# Tuning the volume per atom of HfTe2 (CdI2 type) by pressure

At which pressure does the volume per atom of HfTe2 (CdI2 type) equal 30.9 Å³, within 0.1 Å³? rev-vdW-DF2 calculations in CP2K are used to answer this. Runs are available at 0, 0.5, 1 and 1.5 GPa and at no intermediate or further settings.

The first calculation is done at 1.5 GPa and gives 29.5 Å³.

So far the result is too low. From physics, pressure lowers the volume per atom. Accordingly, 0.5 GPa was run next, and it gave 30.4 Å³.

The straight line through the two most recent results crosses the target at about -0.06 GPa. At 0 GPa, the nearest setting available, the result is 30.9 Å³.

This is sufficiently close to the target of 30.9 Å³, so the search ends after three runs.